## Selecting from antimony-doped crystals by substitution energy

Among 11 antimony-doped crystals, a crystal with a substitution energy of 3.367 eV, within 0.200 eV, is sought. Candidates are calculated one after another with PET-OMat-S, using UPET.

The following table gives, for each candidate, the change in volume per atom taken from earlier calculations.

```json
[
  {"candidate": "Si3Ge3N8", "crystal structure": "P31c", "defect": "Sb-doped, cell of 28 atoms", "change in volume (%)": 4.405},
  {"candidate": "Al5In3P8", "crystal structure": "Cm", "defect": "Sb-doped, cell of 32 atoms", "change in volume (%)": 2.322},
  {"candidate": "PtSe", "crystal structure": "P4_2/mmc", "defect": "Sb-doped, cell of 32 atoms", "change in volume (%)": 1.327},
  {"candidate": "MoP2", "crystal structure": "Cmc2_1", "defect": "Sb-doped, cell of 36 atoms", "change in volume (%)": 1.902},
  {"candidate": "Si3Ge2SnC2", "crystal structure": "P3m1", "defect": "Sb-doped, cell of 32 atoms", "change in volume (%)": 0.533},
  {"candidate": "Cd2SeS", "crystal structure": "P-4m2", "defect": "Sb-doped, cell of 32 atoms", "change in volume (%)": 1.609},
  {"candidate": "Zn6TeS5", "crystal structure": "P3m1", "defect": "Sb-doped, cell of 36 atoms", "change in volume (%)": 2.850},
  {"candidate": "Co3PdSi3Ge", "crystal structure": "R3", "defect": "Sb-doped, cell of 32 atoms", "change in volume (%)": 2.095},
  {"candidate": "BaSnO3", "crystal structure": "cubic perovskite", "defect": "Sb-doped, cell of 35 atoms", "change in volume (%)": 0.234},
  {"candidate": "HgCdTe2", "crystal structure": "R3m", "defect": "Sb-doped, cell of 28 atoms", "change in volume (%)": 1.871},
  {"candidate": "TiN", "crystal structure": "rock salt", "defect": "Sb-doped, cell of 54 atoms", "change in volume (%)": 1.537}
]
```

The choice of the next candidate is guided by earlier results for antimony-doped crystals, in which a larger change in volume per atom is mostly accompanied by a higher substitution energy.

The search starts with Sb-doped PtSe, for which the calculation gives 0.749 eV. To bring the result up, a candidate with a larger change in volume per atom is needed. The next calculation is for Sb-doped Zn6TeS5, with a change in volume per atom of 2.850 %, and gives 3.003 eV. As the value is too low, a candidate with a larger change in volume per atom is selected, namely Sb-doped Si3Ge3N8, with 4.405 %. Its result is 5.793 eV. The search is concluded without a match. On the basis of the results so far and the rule guiding the search, the desired crystal should have a change in volume per atom between 2.850 % and 4.405 %, yet none of the untried candidates falls within that interval. The closest result was that of Sb-doped Zn6TeS5, at 3.003 eV.